Target: a band gap of 1.47 eV, within 0.07 eV. Candidates: 11 crystals that contain hafnium. Each is calculated with GFN1-xTB in tblite 0.8.0, one at a time.

Known values of the mean atomic mass for all candidates:

| candidate | structure | mean atomic mass (u) |
|---|---|---|
| HfW3Se4S4 | P-6m2 | 97.84 |
| HfSi4C5 | P3m1 | 35.09 |
| HfSi2N4 | Imma | 41.53 |
| Zr2HfNbS8 | C222 | 59.19 |
| HfSi5N8 | R-3m | 30.78 |
| HfSi4CN8 | Pm | 29.64 |
| Zr3HfSe8 | P-43m | 90.33 |
| ZrHfTi2Se8 | Pmm2 | 83.10 |
| HfSi4PbN8 | P1 | 43.58 |
| HfSi4GeN8 | F-43m | 33.97 |
| HfSi4C5 | Cm | 35.09 |

The choice is guided by earlier results for crystals that contain hafnium. In these, the band gap is mostly smaller where the mean atomic mass is higher. The first candidate is HfW3Se4S4. Its band gap comes out at 0.23 eV. This is too low. A crystal with a lower mean atomic mass is next: Zr2HfNbS8, with 59.19 u. It gives 0.00 eV. Zr2HfNbS8 did not follow the expected trend. Its result moved away from the target, so the mean atomic mass does not explain everything. The search continues. To bring the value up, a crystal with a lower mean atomic mass is chosen. This is HfSi4CN8 (29.64 u), which gives 1.50 eV. This is the crystal sought. The search ends after three runs.